This search seeks the biaxial strain in the (001) plane for which AlAg2BS4 (I-4) has a mean nearest-neighbour distance of 2.122 Å, with a tolerance of 0.001 Å. Each run is a PBEsol calculation performed in ABINIT 10.8.3. Calculations are available only at the following settings: -1.5, -0.75, 0, +0.75 and +1.5 %.

The first run, at 0 %, gives 2.119 Å. The result up to this point is too low. Given that stretching a crystal usually moves its atoms apart, the setting +1.5 % is examined next. It gives 2.126 Å. Drawing a straight line through the two most recent points, one expects the target at roughly +0.64 %. The run at +0.75 %, the nearest available setting, gives 2.122 Å. This is within the tolerance around the target, and no further runs are needed. The search required three runs in total.